The aim is to find the pressure at which the lattice parameter b of HfTiO4 (Pmn2_1) reaches 9.3502 Å, within 0.0040 Å, using PET-MAD-S 1.6 calculations in UPET. Runs are possible only at the following settings: 0, 2, 4 and 6 GPa.

At 0 GPa, the first result is 9.4105 Å.
At present the value is too high. Physics tells us that pressure usually shortens the lattice parameters, so 4 GPa comes next. Its result is 9.3492 Å.
With this result inside the tolerance, no further runs are needed.